Among 9 films that contain gallium, we search for one with an ionisation energy of 7.314 eV, within 0.060 eV. Candidates are calculated one at a time with HSE06@PBE in GPAW 26.7.0. Structural relaxation preceded these calculations and was done with PBEsol. Earlier calculations give the band gap of each candidate, listed below.

| candidate | crystal structure | film | band gap (eV) |
|---|---|---|---|
| AlGa4As4P(010) | Cm | 6.0 Å | 0.9 |
| Ga5SbAs4(010) | Cm | 8.1 Å | 1.5 |
| Al2GaAs2P(11-20) | P3m1 | 5.9 Å | 1.0 |
| GaInS2(100) | Pmn2_1 | 7.5 Å | 2.1 |
| LiGaS2(10-10) | P-3m1 | 18.3 Å | 2.2 |
| Ga3InAs2P2(010) | Cm | 10.0 Å | 1.5 |
| Ga3AsP2(010) | Imm2 | 5.8 Å | 0.7 |
| GaBiO3(11-20) | R3c | 11.0 Å | 3.6 |
| LiGaSeS(100) | Pmn2_1 | 5.8 Å | 2.9 |

For films that contain gallium, earlier results show band gaps and ionisation energies rising together in most cases, and the choice of candidates follows this.

First, Al2GaAs2P(11-20) is calculated: 5.762 eV.

The result is too low. Next is LiGaSeS(100), whose band gap is larger (2.9 eV), giving 6.549 eV.

This is too low, so a crystal with a larger band gap is next: GaBiO3(11-20), at 3.6 eV. It gives 7.331 eV.

This crystal satisfies the target within tolerance and is the one sought.